# Finding the pressure at which Al3In3Sb3As2P (Cm) reaches a target lattice parameter a

Calculations at the PBE level in CP2K were used to locate the pressure at which Al3In3Sb3As2P (Cm) attains a lattice parameter a of 16.2712 Å, to within 0.0090 Å. Runs can be carried out only at 0, 0.5, 1, 1.5 and 2 GPa, with no intermediate settings.

The first run, at 1 GPa, gives 16.1703 Å.

So far the value is too low. It is known that pressure usually shortens the lattice parameters, and the search therefore continues with 0 GPa, for which we obtain 16.2692 Å.

The value is within the tolerance, which ends the search.